At which thickness of a film with (110) faces does the maximum atomic spin moment of CoSi (CsCl type) reach 0.572 μB, within 0.002 μB? I answer this with PBEsol calculations in VASP 6.6.1. All structures come from an earlier relaxation with PBE. My calculations cover 5.9, 9.8, 13.8 and 17.7 Å and nothing else.

I start at 5.9 Å, which gives 0.222 μB. The first run uses the setting at one end of the range and gives a value that is too low. Only settings on one side remain, so 13.8 Å comes next. It gives 0.578 μB. The target lies between the results at 5.9 Å and 13.8 Å, so I try 9.8 Å, which lies between them. It gives 0.573 μB. With this, the search is done. The result is within the tolerance, and it took three runs.